At which pressure does the band gap of Li2TaNbO6 (R-3) come to 3.259 eV, within 0.008 eV? This was answered with r2SCAN calculations in VASP 6.6.1. The calculations used structures relaxed beforehand with PBE. Runs were possible only at 0, 2.5, 5 and 7.5 GPa.

The first run, at 7.5 GPa, gave 3.360 eV.

Since the opening run sat at the edge of the available settings and came out too high, only one direction was left to search. 2.5 GPa followed and returned 3.260 eV.

That met the target of 3.259 eV within the tolerance, which closed the search.